We search 12 films with (11-20) faces that contain germanium for one with a work function of 4.21 eV, within 0.05 eV, and calculate the work function with r2SCAN in the unnamed code for one candidate at a time.

For each candidate, the mean nearest-neighbour distance is already known from earlier calculations:

```
candidate             crystal structure                     film  mean nearest-neighbour distance (Å)
NbGe2(11-20)                     P6_222                    8.2 Å                                 2.63
Si3Ge2SnC2(11-20)                  P3m1                    5.4 Å                                 2.06
Si2GeC(11-20)                      P3m1                    5.1 Å                                 1.98
Sr5Al3Cu2Ge5(11-20)                   –  11 Å, Cu at the surface                                 2.65
Ge2Sn3C(11-20)                     P3m1                    6.2 Å                                 2.38
Si3Ge4C(11-20)                      R3m                    5.6 Å                                 2.21
Sr5Al3Ga2Ge5(11-20)                   –  11 Å, Ga at the surface                                 2.77
Ti2Pt2SiGe(11-20)                   R3m                    6.2 Å                                 2.48
CoNi2IrSi6Ge2(11-20)                  –   8 Å, Ir at the surface                                 2.34
MoGeO2(11-20)                      R-3m                    5.6 Å                                 2.03
VGe2(11-20)                      P6_222                    6.3 Å                                 2.52
Si3Ge3Sn2C2(11-20)                  R3m                    5.6 Å                                 2.14
```

Among films with (11-20) faces that contain germanium, a larger mean nearest-neighbour distance mostly goes with a smaller work function, according to earlier results. The search uses this to pick candidates.

The search begins with MoGeO2(11-20). Its work function is 4.29 eV. To bring the value down, we take Si3Ge2SnC2(11-20), a crystal with a larger mean nearest-neighbour distance of 2.06 Å. The result is 4.82 eV. The result for Si3Ge2SnC2(11-20) moves away from the target, against the rule of thumb, so mean nearest-neighbour distance does not decide everything. We continue the search. We are above the target and move to a larger mean nearest-neighbour distance: CoNi2IrSi6Ge2(11-20), at 2.34 Å, yields 5.03 eV. Against the rule of thumb, CoNi2IrSi6Ge2(11-20) takes us further from the target. The mean nearest-neighbour distance is clearly not all that counts, and we go on. To bring the value down, we take Sr5Al3Ga2Ge5(11-20), a crystal with a larger mean nearest-neighbour distance of 2.77 Å. The result is 3.78 eV. A linear estimate from the last two results suggests a mean nearest-neighbour distance of roughly 2.62 Å. The closest remaining candidate is NbGe2(11-20), with 2.63 Å, whose calculation yielded 4.24 eV. This is the crystal in question, and the search ends after five runs.